## Target volume per atom for Si3GeSn2N8 (C2): search over biaxial strain in the (001) plane

The aim is to find the biaxial strain in the (001) plane at which the volume per atom of Si3GeSn2N8 (C2) reaches 11.557 Å³, within 0.030 Å³. This is determined by calculations with PET-OMat-S in UPET. Runs can be performed at -1.6, -0.8, 0, +0.8 and +1.6 %, and at no other setting.

The first run, at +0.8 %, gives 11.927 Å³. It is known that stretching a crystal usually gives it more volume. As the value was too high, the search moved to 0 %, and the result was 11.799 Å³. A straight line through the last two runs reaches the target at about -1.51 %. The nearest available setting is -1.6 %, which gives 11.537 Å³. The result agrees with the target of 11.557 Å³ within the tolerance, so no further runs were made.

The table below lists all runs described above, in the order in which they were made.

\begin{tabular}{lr}
\hline
strain (\%) & volume per atom (Å³) \\
\hline
0.8 & 11.927 \\
0 & 11.799 \\
-1.6 & 11.537 \\
\hline
\end{tabular}